Goal for ZnS (zinc blende): find the pressure that gives a minimum direct gap of 2.53 eV, to within 0.02 eV. Runs are done in SIESTA at the PBEsol level. Runs can be done only at 0, 2, 4 and 6 GPa.

The first setting tried is 0 GPa, which gives 2.31 eV.

With the first run at the end of the range and the result too low, the search can only go one way. 4 GPa comes next and gives 2.54 eV. That is within the tolerance of the target, so the search stops here.